**Formation energy across crystals of space group P2/m that contain ruthenium: locating a target value**

To find a crystal with a formation energy of -0.26 eV/atom within 0.03 eV/atom among 10 crystals of space group P2/m that contain ruthenium, candidates are calculated one after another with PBEsol in GPAW. The mean atomic mass of each candidate is already known and listed below.

```
candidate    mean atomic mass (u)
Co4PdPt2Ru                  104.2
Ru5Si3Ge2                    73.5
CoNiRu2                      79.9
Ir2RuMoSi8                   67.2
Al6Co2RhRu3                  57.2
Al3Cu2Ru5                    71.3
TaNb4Ru5                    105.8
Al6Cu4IrRu                   59.1
CoRu                         80.0
Ru3WO8                       51.3
```

Earlier results show a trend among crystals of space group P2/m that contain ruthenium: the mean atomic mass and the formation energy mostly rise together, so a higher mean atomic mass points to a higher formation energy. The candidates are chosen accordingly. For CoNiRu2, the first candidate, the result is 0.18 eV/atom. Since the result exceeds the target, the next choice is Al6Cu4IrRu, whose mean atomic mass of 59.1 u is lower. It yields -0.26 eV/atom. The search therefore ends here, with this crystal as the one sought.